# Selecting from crystals that contain selenium by their minimum direct gaps

This section searches 11 crystals that contain selenium for a crystal with a minimum direct gap of 3.1 eV, to within 0.1 eV. Each candidate in turn is calculated in SIESTA with BLYP. Before these calculations, all structures were relaxed with PBEsol. Each candidate's mean atomic mass is known beforehand and appears in the table below.

| candidate | mean atomic mass (u) |
|---|---|
| ZnPb6Se7 (R-3m) | 133 |
| Zn3SeS2 (P3m1) | 57 |
| LiGaSe2 (Ibam) | 59 |
| Mg3SeS2 (P3m1) | 36 |
| Sc2CdSe4 (spinel) | 74 |
| Lu2CdSe4 (spinel) | 111 |
| In2CdSe4 (spinel) | 94 |
| Cd3SeS2 (P3m1) | 80 |
| CdPb6Se7 (R-3m) | 136 |
| Al2CdSe4 (spinel) | 69 |
| NaGaSe2 (I4/mcm) | 63 |

Among crystals that contain selenium, a higher mean atomic mass has mostly gone together with a smaller minimum direct gap in earlier results, and the search makes use of this.

A first calculation, for Cd3SeS2, yields a minimum direct gap of 0.9 eV. Since the value falls short of the target, the search moves to Zn3SeS2, whose mean atomic mass of 57 u is lower. Its result is 1.8 eV. This is too low, so a crystal with a lower mean atomic mass comes next: Mg3SeS2, with 36 u. It gives 3.1 eV. Here the target of 3.1 eV is met, and the crystal in question has been found after three runs.